The aim was to identify the share of In replaced by Lu at which GaIn3O6 (R3) has a band gap of 3.726 eV, within 0.100 eV. To this end, PBE+D3 calculations were carried out with CP2K. The available settings are restricted to 0, 33.3, 66.7 and 100 %.

A first run at 0 % gave 1.092 eV.
The first run was performed at an end of the range of settings and fell short of the target. The remaining candidates therefore lay on one side only, and the calculation was repeated with 33.3 %, giving 1.876 eV.
Since the previous change was insufficient though correct in direction, the next run was made further on, at 66.7 %, yielding 2.514 eV.
The last step went in the right direction but not far enough, so 100 % was tried next. It gave 3.718 eV.
With this value, the target is reproduced within the tolerance, and the search was terminated.